## Finding the strain along [110] under uniaxial stress that gives ZrCu (CsCl type) a chosen transverse strain

We want to find the strain along [110] under uniaxial stress at which ZrCu (CsCl type) has a transverse strain of 0.26 %, give or take 0.03 %. To get there we run EAM calculations in LAMMPS 22 Jul 2025. The list of possible settings is short: -1, -0.5, +0.5 and +1 %. Nothing outside that list can be run.

Starting at -0.5 %, we get 0.14 %. Here the physics tells us where to go: a crystal that is stretched in one direction usually shrinks across it. Our value is too low, so we step to -1 % and get 0.27 %. So -1 % does it, with 0.27 %. We got there in two runs.